# Setting the lattice parameter a of MgZnO2 (P-4m2) by varying the share of Mg replaced by Cd

The aim here is to find the share of Mg replaced by Cd at which the lattice parameter a of MgZnO2 (P-4m2) comes to 3.40 Å, within 0.01 Å. Each step is a SevenNet-0 calculation run in SevenNet 0.13.0. Calculations are available only at 0, 33.3, 66.7 and 100 %, so the answer has to be one of these settings.

Starting at 33.3 %, we find 3.35 Å.

This is too low, and a single run does not tell us which way to move, so a second run is made at 66.7 %. It gives 3.40 Å.

The result is therefore acceptable and no further runs are needed.